This section records a search for the biaxial strain in the (0001) plane at which the effective electron mass of LaYAl2O6 (R32) equals 1.33 mₑ to within 0.03 mₑ. All runs used PBEsol in SIESTA 5.4.2. The answer has to come from runs at -2.4, -1.2, +1.2 and +2.4 %, as I cannot run at any other setting.

A first calculation at +2.4 % gives 1.59 mₑ. My first run used a setting at one end of the range, and its value came out too high. That leaves only the settings on one side, so I ran -1.2 % next. It gives 1.17 mₑ. The linear estimate from the last two runs is about +0.2 %. I used +1.2 %, the nearest setting available, and it gives 1.35 mₑ. The result meets the target of 1.33 mₑ within the tolerance, so the search ends after three runs.